Calculations with PBE in VASP are used to find, among 11 crystals of space group Pm-3m that contain hydrogen, one whose density equals 1.93 g/cm³ within 0.30 g/cm³. One candidate is calculated at a time.

The following table gives the known mean atomic mass for all candidates.

| candidate | mean atomic mass (u) |
|---|---|
| NaH8 | 3 |
| La4H | 111 |
| Ti3ZnH | 42 |
| Hf4H3 | 102 |
| Os3H8 | 53 |
| TiH6 | 8 |
| Bi2H3 | 84 |
| Ta4H3 | 104 |
| AlH7 | 4 |
| GaH6 | 11 |
| Al3Te3H | 66 |

Earlier results for crystals of space group Pm-3m that contain hydrogen show that those with a higher mean atomic mass mostly have a higher density. This guides the choice of the next candidate.

The first calculation, for AlH7, yields 0.54 g/cm³.

This result is too low. A crystal with a higher mean atomic mass is therefore next. This is GaH6, with a mean atomic mass of 11 u. It gives 1.32 g/cm³.

Since the result is below target, Ti3ZnH is chosen for its higher mean atomic mass of 42 u. It gives 5.26 g/cm³.

The search closes here without a result. According to the results collected and the rule used to guide the search, a crystal meeting the aim would have a mean atomic mass from 11 u to 42 u, and no untried candidate lies in this range. The closest approach, 1.32 g/cm³, belongs to GaH6.